This section locates the shear strain between [0001] and [1-100] at which the calculated band gap of GaN (wurtzite) equals 3.508 eV, within 0.006 eV. All runs use M06-SX in VASP 6.6.1. The structures used here were obtained from an earlier relaxation with r2SCAN. Calculations are available only at 0, +1.5, +3 and +4.5 %.

Starting from +1.5 %, the calculation gives 3.551 eV. With the result above the target and only one point available, a run at 0 % tests the direction. It returns 3.578 eV. A straight line through the last two runs reaches the target at about +3.9 %. The nearest available setting, +4.5 %, gives 3.459 eV. From a straight line through the last two runs, the target lies near +2.6 %. Running at the nearest setting, +3 %, yields 3.508 eV. This value falls inside the tolerance, which concludes the search.